# Adjusting the biaxial strain in the (0001) plane to give In2Au3 (P-3m1) a chosen density

For In2Au3 (P-3m1), the task is to find the biaxial strain in the (0001) plane at which the density comes to 12.06 g/cm³, give or take 0.02 g/cm³. The runs were done with PBE in the unnamed plane-wave code. Since the calculations can only be done at -1, 0, +1 and +2 %, the question really comes down to which of these settings gets closest.

I started at −1 %, which gives 12.53 g/cm³. The current result is too high, and stretching a crystal usually lowers its density. Putting those two together, the next setting to try was 0 %. It gave 12.39 g/cm³. Drawing a straight line through the last two results puts the target at roughly +2.4 %. The closest setting I could use is +2 %, and it gives 12.07 g/cm³. Since this is within the tolerance, the search is finished, with three runs in total.